This section seeks the share of N replaced by P that brings the density of GaN (rock salt) to 5.06 g/cm³ within 0.07 g/cm³, using a series of PBE calculations in VASP. The set of settings at which calculations were possible is limited to 0, 12.5, 62.5, 87.5 and 100 %.

A first run is made at 12.5 %, giving 6.63 g/cm³.

As the value is too high and the direction of change is not yet known, a further calculation is performed at 0 %. It gives 7.13 g/cm³.

A straight line through the preceding two runs meets the target at approximately 52 %. Since 62.5 % is the nearest setting available, the calculation is made there, giving 5.36 g/cm³.

Since the last step fell short, the next run proceeds further in the same direction, to 100 %. It gives 4.86 g/cm³.

A straight line through the last two results reaches the target at about 85 %. The nearest available setting is 87.5 %, which gives 5.03 g/cm³.

This value meets the target of 5.06 g/cm³ within the tolerance, so no further runs are required.